Which of 8 crystals with the rock-salt structure has an electron mean free path at 300 K within 1.00 nm of 31.80 nm? Candidates are calculated one by one with r2SCAN in the unnamed code. For each candidate, the density of states at the Fermi level from earlier calculations is given below.

```
candidate	DOS at the Fermi level (states/eV per atom)
YSe	0.503
TiN	0.414
YS	0.451
ScSb	0.146
ZrN	0.333
ScAs	0.108
TiC	0.133
ZrC	0.134
```

The candidates are crystals with the rock-salt structure. For such crystals with the rock-salt structure, earlier results link a higher density of states at the Fermi level with a shorter electron mean free path at 300 K in most cases. The choice relies on this link.

Starting with ZrN, the result is 4.75 nm. Below target. Next is ScAs, chosen for its lower density of states at the Fermi level (0.108 states/eV per atom), with the result 31.24 nm. The value falls inside the tolerance. This is the crystal the search was for.